In this exercise, the elastic constant C33 of 10 crystals that contain titanium is calculated one candidate at a time, using MACE-MPA-0 in MACE 0.3.16, until one comes within 10 GPa of 243 GPa.

For each candidate the volume per atom is known from earlier work, and the values are shown below.

| candidate | structure | volume per atom (Å³) |
|---|---|---|
| TiVC | P4/nmm | 11.5 |
| TiAlNi | P3m1 | 14.1 |
| Ti4Nb2CN5 | P-3m1 | 10.0 |
| CaTi2SnO6 | P4/mmm | 12.0 |
| Ti4AlInN2 | P-6m2 | 13.9 |
| TiFeNiPt | P4mm | 13.7 |
| ZrTi2N2O | I4mm | 10.8 |
| Ba2TiTe4 | I4/mmm | 36.6 |
| Ti3CrW2N6 | P-6 | 10.2 |
| TiAl | NiAs type | 16.4 |

In earlier results for crystals that contain titanium, crystals with a larger volume per atom have usually had a lower elastic constant C33. The search makes use of this trend.

1. Our first candidate, Ba2TiTe4, gives 71 GPa.
2. This is too low, so the next candidate should have a smaller volume per atom: TiAl, with 16.4 Å³. It gives 248 GPa.

That is within the tolerance, so the search ends here after two runs.